For WSnTe4 (Imma), the share of Te replaced by Se giving a lattice parameter a of 6.79 Å within 0.02 Å is located with PBEsol calculations in GPAW. Calculations are available only at 0, 25, 50, 75 and 100 %.

The first run, at 25 %, gives 7.09 Å. The result is above the target. To find the direction, a second run is made at 50 %, which gives 6.98 Å.

From a straight line through the last two results, the target lies at about 93 %. We run at 100 %, the nearest setting available, and obtain 6.78 Å. The target of 6.79 Å is thus met within tolerance, after three runs.